Which of 11 crystals that contain gallium has an effective hole mass of 0.38 mₑ, within 0.02 mₑ? We calculate the effective hole mass one candidate at a time with PBEsol+D3 in SIESTA 5.4.2. The crystal structures were relaxed beforehand with PBEsol.

For each candidate, the band gap is known from earlier calculations and is listed below.

| candidate | band gap (eV) |
|---|---|
| Al3Ga2InP6 (Cm) | 1.383 |
| Al2GaAsP2 (Cm) | 1.369 |
| AlGa2As2P (P3m1) | 1.156 |
| Ga5InP6 (R3) | 1.228 |
| LiGa2AgS4 (I-42m) | 1.569 |
| Ga2CdSe4 (I-4) | 1.487 |
| AlGaInAs3 (Cm) | 0.671 |
| GaAlN2 (P3m1) | 2.943 |
| Al2GaP2N (Cm) | 0.362 |
| Ga5InN6 (R3) | 1.435 |
| Al3Ga2Sb4As (R3m) | 0.332 |

Prior data on crystals that contain gallium link a larger band gap with a larger effective hole mass in most cases. This relation directs the search.

1. We start with Al3Ga2InP6, which gives 0.29 mₑ.
2. The value is too low. Next comes LiGa2AgS4, with a larger band gap of 1.569 eV, giving 0.82 mₑ.
3. A straight line through the last two results puts the target at a band gap of about 1.415 eV. Of the remaining candidates, Ga5InN6 comes nearest (1.435 eV) and gives 0.39 mₑ.

With the target of 0.38 mₑ met, this crystal is the one sought, found after three runs.